At which biaxial strain in the (001) plane does Al2SbAs (P-4m2) attain a strain normal to the plane of 0.91 %, within 0.20 %? The question was addressed by a series of PET-OMat-S calculations in UPET. Runs can be carried out at -2, -1, +1 and +2 % and at no other settings.

The search was started at +1 %, where a value of -0.97 % was obtained. It is known that a crystal that is stretched in a plane usually gets thinner across it. Because the current value is too low, -1 % was chosen next, and it yielded 0.97 %. This is within the tolerance of the target, and the search was ended after two runs. An exact value of 0.91 % would be expected at approximately -0.94 %, by interpolation between the runs.